# Si3Ge5C2 (R3m): adjusting biaxial strain in the (0001) plane to obtain a required volume per atom

The volume per atom of Si3Ge5C2 (R3m) is to be brought to 17.7 Å³, within 0.1 Å³, by adjusting the biaxial strain in the (0001) plane. All runs use PBEsol in VASP. Only the settings -3, -1.5, 0, +1.5 and +3 % are accessible to the calculations.

The run at 0 % returns 17.3 Å³. At this stage the result is too low. It is known that stretching a crystal usually gives it more volume. The search therefore moves to +1.5 %, where the value is 17.7 Å³. With this result inside the tolerance, the search stops.